This search looked for a crystal among 9 crystals that contain selenium whose longitudinal speed of sound came to 4.3 km/s within 0.1 km/s, calculating each candidate in turn with rev-vdW-DF2 in VASP.

The known values of mean atomic mass for the candidates were:

| candidate | structure | mean atomic mass (u) |
|---|---|---|
| Sn2TeSe | P4/mmm | 111.00 |
| Ge2SeS | P4/mmm | 64.07 |
| Ga2SeS | Cm | 62.62 |
| Sb2Te3Se2 | Cm | 112.04 |
| Pb4Te3Se | Pm-3m | 161.32 |
| HgGeSe | P3m1 | 117.40 |
| Pb4TeSe3 | Pm-3m | 149.16 |
| Cd3Te2Se | P-3m1 | 111.90 |
| PbSe | NiAs type | 143.09 |

Since earlier results for crystals that contain selenium had mostly paired a higher mean atomic mass with a lower longitudinal speed of sound, this relation was used to pick the next candidate.

The first candidate, Cd3Te2Se, gave a longitudinal speed of sound of 3.5 km/s.

This was too low, so a crystal with a lower mean atomic mass came next: Ge2SeS, with 64.07 u. It gave 5.0 km/s.

A result that high called for a higher mean atomic mass. The next candidate, Sn2TeSe, with a mean atomic mass of 111.00 u, gave 3.7 km/s.

The search ended without a match. From the results so far and the rule that guided the search, the wanted crystal was expected to have a mean atomic mass between 64.07 u and 111.00 u, but none of the untried candidates fell in that range. The closest result was that of Sn2TeSe, at 3.7 km/s.